To find the thickness of a film with (100) faces that gives ZnGeN2 (Pna2_1) a band gap of 1.096 eV (within 0.004 eV), we ran a series of LDA calculations in GPAW 26.7.0. Keep in mind that the calculations are available at 5.4, 8.1, 10.8 and 13.5 Å and at no other settings.

At 5.4 Å, the result is 1.545 eV. Starting from an extreme setting, the first result was too high. Settings on that side are exhausted by definition, so we move inward to 10.8 Å. The result there is 1.105 eV. The direction was right, but the step was too short. The next run, further on at 13.5 Å, gives 1.094 eV. That result is close enough to the target, and the search ends.

Below is the complete list of runs, kept in the order in which they were done.

```json
[
  {"thickness (Å)": 5.4, "band gap (eV)": 1.545},
  {"thickness (Å)": 10.8, "band gap (eV)": 1.105},
  {"thickness (Å)": 13.5, "band gap (eV)": 1.094}
]
```